Among 9 crystals that contain lithium, we seek one whose bulk modulus is 193.59 GPa within 8.00 GPa, calculating candidates one by one with HSE06 in the unnamed plane-wave code. For each candidate the volume per atom has been computed before, and the results are set out here.

```json
[
  {"candidate": "LiIr2Si", "structure": "Heusler", "volume per atom (Å³)": 11.87},
  {"candidate": "Ba2SrCaLi4Bi4", "structure": "C2/m", "volume per atom (Å³)": 30.25},
  {"candidate": "BaSrLi2Bi2", "structure": "P-3m1", "volume per atom (Å³)": 31.26},
  {"candidate": "LiCoIrSi", "structure": "F-43m", "volume per atom (Å³)": 10.95},
  {"candidate": "LiCo2Si", "structure": "Heusler", "volume per atom (Å³)": 9.74},
  {"candidate": "LiGa2AgSe4", "structure": "I-4", "volume per atom (Å³)": 24.28},
  {"candidate": "BaCaLi2Bi2", "structure": "P-3m1", "volume per atom (Å³)": 29.32},
  {"candidate": "LiGaSe2", "structure": "I-42d", "volume per atom (Å³)": 23.41},
  {"candidate": "LiCdAgSiS4", "structure": "I-4", "volume per atom (Å³)": 21.48}
]
```

The choice is guided by earlier results for crystals that contain lithium, in which the bulk modulus is mostly lower where the volume per atom is larger.

1. We begin with LiCdAgSiS4, which gives 51.06 GPa.
2. The next candidate, LiCo2Si, has a smaller volume per atom, namely 9.74 Å³, since the last result was too low. Its value is 197.28 GPa.

This crystal therefore meets the requirement, and the search is complete.